I tried to identify which of 13 point defects in crystals that contain sodium has a substitution energy matching 4.53 eV within 0.10 eV. For this I ran PBE calculations in GPAW 26.7.0, one candidate at a time. From earlier calculations, I already knew the change in volume per atom of each candidate. These values are listed here:

\begin{tabular}{lrrr}
\hline
candidate & crystal structure & defect & change in volume (\%) \\
\hline
NaBiH6 & R-3 & Sn-doped, cell of 32 atoms & -5.30 \\
Na2Ga2Se3 & C2/m & S-doped, cell of 28 atoms & -1.01 \\
K2NaInP2 & C2/c & Sn-doped, cell of 24 atoms & 1.22 \\
Na2Te & Pnma & Se-doped, cell of 24 atoms & -2.15 \\
BaNaP6 & Cm & Ta-doped, cell of 32 atoms & 2.16 \\
Na2LiGaAs2 & Cmce & Ge-doped, cell of 24 atoms & 0.54 \\
NaNbO3 & R3c & Zr-doped, cell of 30 atoms & 1.80 \\
NaF & rock salt & Hg-doped, cell of 32 atoms & 4.43 \\
NaBiTe2 & R-3m & Pb-doped, cell of 28 atoms & -0.06 \\
NaYS2 & R-3m & Cd-doped, cell of 28 atoms & -0.35 \\
NaAlGe & P4/nmm & Cu-doped, cell of 24 atoms & -0.65 \\
NaGe3P3 & Pmc2\_1 & S-doped, cell of 28 atoms & 0.40 \\
NaSn2As2 & R-3m & Si-doped, cell of 35 atoms & -0.02 \\
\hline
\end{tabular}

Among point defects in crystals that contain sodium, a larger change in volume per atom mostly goes with a higher substitution energy, according to earlier results. This helped me decide which candidate to try.

1. The first candidate I calculated was Si-doped NaSn2As2, and its substitution energy came out as 1.37 eV.
2. Because the result was too low, I looked for a larger change in volume per atom and chose Hg-doped NaF at 4.43 %. I got 4.49 eV.

That meets the target of 4.53 eV within the tolerance, so this is the crystal I wanted, found after two runs.